For Si8GeC (R3m), the strain along [11-20] under uniaxial stress giving a volume per atom of 18.24 Å³ within 0.02 Å³ is searched for, using r2SCAN as implemented in VASP. The settings considered here are restricted to -4.5, -3, -1.5 and 0 %.

A first calculation at -4.5 % gives 17.92 Å³. It is known that stretching a crystal usually gives it more volume. With the current value too low, the calculation was therefore repeated at -3 %, which yielded 18.08 Å³.

A linear estimate from the last two runs places the target near -1.5 %. The closest setting available is -1.5 %, and it yields 18.23 Å³. The result is therefore sufficiently close to the target of 18.24 Å³, and no further runs were needed.